**Among crystals that contain nitrogen, one crystal with the wanted elastic constant C12**

One at a time, 9 crystals that contain nitrogen are examined with GFN1-xTB in tblite to find a crystal whose elastic constant C12 comes to 27.8 GPa, within 5.0 GPa. Each candidate's mean nearest-neighbour distance is known from earlier work of this kind and is shown in the following table.

```
candidate         mean nearest-neighbour distance (Å)
BN (wurtzite)                                  1.5645
AlIn3P3N (P3m1)                                2.3874
B6PN5 (P-62m)                                  1.4981
HfTi3CN3 (P4mm)                                2.0569
Ti5C2N3 (R-3m)                                 2.0764
Si2PbN4 (R3m)                                  1.9099
TiIn3N4 (Pm-3m)                                2.2905
Si5SnN8 (R-3m)                                 1.8479
In6As3P2N (P31m)                               2.4468
```

The choice of candidates is guided by a trend seen in earlier results for crystals that contain nitrogen, in which a larger mean nearest-neighbour distance is mostly accompanied by a lower elastic constant C12.

The first candidate is BN, whose elastic constant C12 comes out as 169.2 GPa. The last result lies above the target, which points to a crystal with a larger mean nearest-neighbour distance. TiIn3N4, at 2.2905 Å, produces 27.3 GPa. The result identifies this crystal as the one sought, which concludes the search.